Using WC in FLEUR, we calculate the band gap of 12 crystals with the wurtzite structure one by one until one reaches 1.853 eV, within 0.100 eV. The crystal structures were relaxed beforehand with r2SCAN, a different method from the one used for the values here.

For all candidates the mean atomic mass is known beforehand. The table below gives it.

| candidate | mean atomic mass (u) |
|---|---|
| SnC | 65.36 |
| AlP | 28.98 |
| SiGe | 50.36 |
| LiI | 66.92 |
| HgS | 116.33 |
| MgO | 20.15 |
| InP | 72.90 |
| BP | 20.89 |
| AlSb | 74.37 |
| SiC | 20.05 |
| GaN | 41.87 |
| InSb | 118.29 |

Within crystals with the wurtzite structure, the band gap has mostly been smaller where the mean atomic mass is higher, according to earlier results. This rule, limited to crystals with the wurtzite structure, steers the choice of candidates. We begin with SiGe. Its band gap comes out as 0.357 eV. The value is too low. A lower mean atomic mass should help, so SiC (20.05 u) is next. Its result is 2.157 eV. The last two points, on a straight line, reach the target at a mean atomic mass near 25.17 u. The nearest candidate still untried is AlP (28.98 u), which gives 1.837 eV. The search ends with this crystal, after three runs.